Finding the biaxial strain in the (001) plane that gives CaF2 (fluorite) a target band gap

This workflow looks for the biaxial strain in the (001) plane that brings the band gap of CaF2 (fluorite) to 10.01 eV, with a tolerance of 0.02 eV. The calculations use PBE0@PBE in GPAW 26.7.0. The calculations start from structures that were relaxed earlier with PBEsol. Calculations are possible at -1, 0, +1 and +2 %. Settings in between these values are not covered.

Starting at +1 %, the calculation returns 10.16 eV.
That is higher than needed. To find out which way to go, a second run is made at +2 %, with the result 10.00 eV.
This result is within the tolerance, so the search ends here.
An interpolation between the runs puts the point of exactly 10.01 eV at about +1.94 %.